Determination of the share of Pt replaced by Pd that yields a target longitudinal speed of sound in PtSi (Pnma)

For PtSi (Pnma), the share of Pt replaced by Pd is sought that yields a longitudinal speed of sound of 5.08 km/s, with a tolerance of 0.05 km/s. Answers are obtained from PBEsol calculations carried out with the unnamed code. Calculations could be carried out only at 0, 25, 50, 75 and 100 %.

A first calculation is made at 75 %, giving 5.54 km/s.
Because the value is too high and one run alone does not reveal which way to proceed, a second calculation at 100 % is carried out. It returns 5.84 km/s.
A linear estimate based on the last two runs places the target near 37 %. The closest available setting is 25 %, which yields 5.08 km/s.
With this result inside the tolerance, the search is complete after three runs in total.